We look for a crystal with a Young's modulus of 114.60 GPa, give or take 4.00 GPa, among 10 crystals that contain gallium. Each candidate is calculated in turn with MACE-MPA-0 in MACE. The candidates and their formation energy, as known from earlier calculations, are these:

```
candidate,formation energy (eV/atom)
Al3GaO6 (R3),-2.87
Al2Ga6SbAs7 (P3m1),-0.35
AlGa3Au2 (Pn-3m),-0.28
AlGaIn2SbAs3 (R3m),-0.24
GaAlSb2 (Ima2),-0.17
AlGa3SbP3 (P3m1),-0.32
GaAlP2 (P3m1),-0.53
Be2Al3GaO8 (Pm),-2.85
BeAlGaO4 (P2_1/m),-2.65
Al2Ga4As3P3 (P1),-0.45
```

In crystals that contain gallium, as earlier results show, the Young's modulus mostly decreases as the formation energy becomes higher. This served as our guide in the search. For Al2Ga4As3P3, the first candidate, the calculated Young's modulus is 100.20 GPa. Too low, so we move to a lower formation energy. The candidate BeAlGaO4 has -2.65 eV/atom and gives 156.43 GPa. Too high, so we move to a higher formation energy. The candidate GaAlP2 has -0.53 eV/atom and gives 112.31 GPa. That matches the target of 114.60 GPa, and the search stops after three runs.